Question: which of 9 crystals that contain carbon has a band gap of 4.3 eV, within 0.2 eV? The band gap is calculated with B3LYP in the unnamed plane-wave code, one candidate at a time. Relaxation of the structures was done earlier with PBE, not with the method used here. The table gives the known mean atomic mass for every candidate.

```
candidate    structure  mean atomic mass (u)
ZrSi6C7            R3m                 24.56
HfSi6C7            R3m                 30.79
Si6PbC7            R3m                 32.84
MnCO3             R-3c                 22.99
SiC        zinc blende                 20.05
Si6GeC7            R3m                 23.23
FeCuC2O6           R-3                 23.94
NiCO3             R-3c                 23.74
CO2           P4_12_12                 14.67
```

Since a higher mean atomic mass has mostly meant a smaller band gap for crystals that contain carbon in earlier results, the next candidate is picked by its mean atomic mass.

ZrSi6C7 comes first. Its band gap is 2.0 eV. To go up, the next choice is SiC, whose mean atomic mass of 20.05 u is lower. It gives 3.0 eV. Since the result falls short of the target, the next candidate is chosen with a lower mean atomic mass. This is CO2, with a mean atomic mass of 14.67 u, and its calculation yields 9.2 eV. Search closed without a match. The results so far and the search rule place the wanted crystal at a mean atomic mass between 14.67 u and 20.05 u, but none of the untried candidates falls in that range. The closest result was that of SiC, at 3.0 eV.